The target is an in-plane stress of -4.247 GPa for WO3 (ReO3 type), within 1.000 GPa. The setting to vary is biaxial strain in the (001) plane. Each run uses PET-OMat-S in UPET. The settings at which a calculation may be performed are restricted to -1.5, -0.75, +0.75 and +1.5 %.

The search begins at -1.5 %. There the value is -11.032 GPa. So far the result was too low. It is known that more stretching needs more tensile stress. That pointed to -0.75 % as the next setting. The run gave -4.860 GPa. The result -4.860 GPa at -0.75 % is close enough to -4.247 GPa. It took two runs to get there.